# Target mean nearest-neighbour distance of GaN (wurtzite): determination of the pressure

At which pressure does the mean nearest-neighbour distance of GaN (wurtzite) reach 1.939 Å, within 0.002 Å? Calculations with SevenNet-0 in SevenNet answer this. Runs can be performed at 0, 2.5, 5, 7.5 and 10 GPa and at no other setting.

At 0 GPa, the first result is 1.965 Å. Because pressure usually brings the atoms closer together, a value that is too high calls for a move to 2.5 GPa. That setting gives 1.957 Å. By a straight line through the last two results, the target lies at about 8.1 GPa. Run at the nearest setting, 7.5 GPa: 1.940 Å. This meets the target within the tolerance, and no further runs are needed.